Search over biaxial strain in the (0001) plane for a given volume per atom of MgI2 (R-3m)

This section determines, by PBE+D3(BJ) calculations in GPAW, the biaxial strain in the (0001) plane that brings the volume per atom of MgI2 (R-3m) to 34.994 Å³ with a tolerance of 0.100 Å³. The available runs are restricted to -1.5, 0, +1.5 and +3 %.

At 0 %, the starting point, the result is 33.627 Å³. It is known that stretching a crystal usually gives it more volume. With the present value too low, the search therefore moves to +1.5 %, which returns 34.352 Å³. The last two points, joined by a straight line, meet the target at around +2.8 %. Taking the nearest available setting, +3 %, the result is 35.062 Å³. This is within tolerance of the target, so the search ends here.

For reference, the runs are summarised below in the sequence in which they were made.

| strain (%) | volume per atom (Å³) |
|---|---|
| 0 | 33.627 |
| 1.5 | 34.352 |
| 3 | 35.062 |